Sought here is the biaxial strain in its plane at which Bi5SbTe9 (single layer) attains an ionisation energy of 5.59 eV, within 0.01 eV, as calculated with HSEsol in VASP 6.6.1. Structural relaxation preceded the calculations and was done with PBEsol. Calculations can only be run at -1, -0.5, 0, +0.5 and +1 %.

At 0 %, the first run gives 5.62 eV.

The result exceeds the target. To find which way to move, a second run is made at −0.5 %, with 5.59 eV.

With this, the search is complete after two runs.